The aim of this series is to determine at which biaxial strain in the (0001) plane the density of TiAl10W (P312) reaches 4.44 g/cm³, within 0.01 g/cm³. Calculations with MACE-MPA-0 in MACE are used to answer this. The available settings are limited to 0, +0.5, +1 and +1.5 %, and calculations at intermediate values are not possible.

The initial run was made at 0 % and produced 4.50 g/cm³. The value obtained so far is too high. Since stretching a crystal usually lowers its density, the next run was made at +1 %, which gives 4.44 g/cm³. The search is therefore complete, having required two runs in total.